The task is to find the biaxial strain in the (010) plane that gives LiMnO2 (Pmmn) a band gap of 0.82 eV within 0.01 eV. Each run is a PBEsol calculation in SIESTA. We can run the calculations at 0, +0.5, +1 and +1.5 % and at no other setting.

A first calculation at 0 % returns 0.98 eV. The opening run was at the limit of the settings and gave too high a value. All other settings are therefore on the same side, and +0.5 % came next. It returned 0.91 eV. Linearly, the last two runs point to about +1.14 %. The nearest setting is +1 %, and the calculation there gives 0.82 eV. With this result inside the tolerance, the search is complete after three runs.